Which of 11 crystals of space group P4mm has a maximum zone-centre phonon frequency without LO shift of 887 cm⁻¹, within 20 cm⁻¹? We calculate the maximum zone-centre phonon frequency without LO shift for one candidate at a time, using SevenNet-0 in SevenNet. The mean nearest-neighbour distance of each candidate has been calculated before. These results are collected below.

```
candidate   mean nearest-neighbour distance (Å)
BaZrSnPbO6                                 2.22
NiCu2Ag                                    2.54
FeCo2Pd                                    2.48
Mn2Ni3Pt3                                  2.53
Sr2HfTiO6                                  2.15
NiAgRu2                                    2.59
SrCaCr2Bi4                                 3.13
HfSi3CN3                                   1.88
Co2Ni3Cu3                                  2.48
ZnAlCd                                     2.76
TiCr2MoC2                                  1.96
```

Among crystals of space group P4mm, a larger mean nearest-neighbour distance has mostly gone with a lower maximum zone-centre phonon frequency without LO shift in earlier results. This helps us decide which candidate to try.

1. We start the search with NiAgRu2 and obtain 324 cm⁻¹.
2. That is too low, so next we pick a crystal with a smaller mean nearest-neighbour distance: TiCr2MoC2, at 1.96 Å. It gives 760 cm⁻¹.
3. The value is below the target. We therefore choose HfSi3CN3, which has a smaller mean nearest-neighbour distance of 1.88 Å, and obtain 875 cm⁻¹.

This crystal meets the target of 887 cm⁻¹. The search took three runs.